# Matching a chosen maximum gap near the Fermi level within point defects in crystals that contain gallium

This search goes through 10 point defects in crystals that contain gallium one at a time, calculating the maximum gap near the Fermi level with PBE in Quantum ESPRESSO, until one reaches 0.76 eV within 0.04 eV.

Values of distance to the site's neighbours already calculated for the candidates:

```
candidate   crystal structure                                                             defect  mean distance to neighbours (Å)
Mg2AlGa3O8                 Cm                                                            12.5% F                             2.19
Zn2Al3GaO8               R-3m                                         Cu-doped, cell of 28 atoms                             1.99
GaIn3Se2S2                 Pm                                         Cd-doped, cell of 32 atoms                             2.71
AlGaIn2O6                  R3                                         Zr-doped, cell of 40 atoms                             2.11
YScGaN3                  P3m1  O-doped, −3% biaxial strain in the (0001) plane, cell of 24 atoms                             2.32
GaAlN2                   P3m1                                         Pb-doped, cell of 36 atoms                             2.26
Sc2GaN3                 P-3m1                                         Zr-doped, cell of 24 atoms                             2.23
Ga2O3                    R-3c                                                           12.5% Ge                             2.05
Al4GaInN6                P3m1                                         Sc-doped, cell of 48 atoms                             2.06
Al3GaP2N2                  Pm                                         Sb-doped, cell of 32 atoms                             2.54
```

Previous results suggest that, for point defects in crystals that contain gallium, the maximum gap near the Fermi level is mostly smaller where the distance to the site's neighbours is larger. Candidates are picked with this in mind. The calculation for Zr-doped AlGaIn2O6, the first candidate, gives 1.81 eV. That is too high, so a crystal with a larger distance to the site's neighbours is next: Sb-doped Al3GaP2N2, whose distance to the site's neighbours is 2.54 Å. It gives 0.22 eV. A straight line through the last two results puts the target at a distance to the site's neighbours of about 2.39 Å. Of those left, O-doped YScGaN3 (2.32 Å) is nearest, and it gives 0.74 eV. That matches the target of 0.76 eV. Search closed after three runs.